We look for the pressure that brings the density of Mg2Si (antifluorite) to 2.05 g/cm³ (tolerance 0.01 g/cm³), calculating with r2SCAN in VASP. Calculations can be done at 0, 1, 2 and 3 GPa and at no other setting.

Run one is at 0 GPa and yields 2.01 g/cm³.

We are too low at the moment. Since pressure raises the density, 1 GPa is the sensible next step. It comes out at 2.04 g/cm³.

With 2.04 g/cm³ at 1 GPa, the target is met after two runs.